For AlInSe2 (Cm), the strain along [100] under uniaxial stress is sought that gives a density of 5.252 g/cm³ to within 0.008 g/cm³. Each setting is evaluated with PBE+D3(BJ) in the unnamed plane-wave code. Because the runs were restricted to -2, -1, 0, +1 and +2 %, intermediate settings are not considered here.

A first calculation is made at 0 % and gives 5.215 g/cm³. Because the value falls short of the target and one run gives no direction, the next calculation is made at +2 %, with the result 5.281 g/cm³. A linear estimate based on the last two results gives about +1.1 %. At +1 %, the nearest available setting, the value is 5.249 g/cm³. That value is acceptable, and the search is complete.